The target is an in-plane stress of 4.48 GPa for GeC (rock salt), with a tolerance of 0.90 GPa. The setting varied is biaxial strain in the (001) plane. Each run is a PBEsol calculation in CP2K. The choice of setting is limited to -3, -1.5, +1.5 and +3 %.

At -3 %, the first result is -9.72 GPa.

The value so far is too low. It is known that more stretching needs more tensile stress. The next setting is therefore +1.5 %. It gives 4.39 GPa.

This lies close enough to the target of 4.48 GPa. The search stops after two runs.